The task: find the share of Pt replaced by Au at which Pt (fcc) has a Debye temperature of 150.0 K, within 2.0 K. We use PBEsol in VASP for each run. Only a fixed set of settings can be run: 0, 25, 50, 75 and 100 %.

First run: at 100 %, we get 146.0 K.
The first run sat at one end of the settings, and the value was too low. There is nowhere to go but the other way. So the next run uses 50 %, which gives 191.0 K.
The target is somewhere between the runs at 50 % and 100 %. We pick 75 % from that range. The result is 151.4 K.
The search ends here, after three runs, since this result meets the target within the tolerance.
If we interpolate between the runs, the value hits exactly 150.0 K at about 81.5 %.